**Search over biaxial strain in the (0001) plane for a target density in CoRu5 (P-3m1)**

The search described below seeks the biaxial strain in the (0001) plane at which CoRu5 (P-3m1) has a density of 11.381 g/cm³, within 0.050 g/cm³, with every run done with MACE-MPA-0 in MACE 0.3.16. Runs are available at -3, -1.5, 0, +1.5 and +3 % and at no other settings, which means the setting in question can only be one of these.

The search begins at 0 %, where the result is 11.601 g/cm³.

It is known that stretching a crystal usually lowers its density. With the current value too high, this pointed the search toward +3 %, and the run there gave 11.147 g/cm³.

Drawing a straight line through the two most recent points puts the target at roughly +1.5 %, and the run at +1.5 %, the nearest available setting, yields 11.366 g/cm³.

The target of 11.381 g/cm³ is reached at +1.5 %, which gives 11.366 g/cm³, after three runs.

For reference, the runs discussed so far are listed below in chronological order.

```
strain (%)	density (g/cm³)
0	11.601
3	11.147
1.5	11.366
```